Finding the share of Ga replaced by Al at which Ga8Te2Se3S3 (P3m1) reaches a target density

At what share of Ga replaced by Al is the density of Ga8Te2Se3S3 (P3m1) 3.418 g/cm³, to within 0.070 g/cm³? We find out with PBE+D3(BJ) calculations in GPAW 26.7.0. Runs are possible only at 0, 37.5, 62.5, 75 and 100 %.

We start at 37.5 % and get 4.284 g/cm³. That is too high. One run does not show which way to go, so a second run follows at 0 %. It gives 4.804 g/cm³.

By a straight line through the two latest runs, the target falls at about 100 %. The closest setting, 100 %, yields 3.383 g/cm³. That is within the tolerance. The search ends after three runs.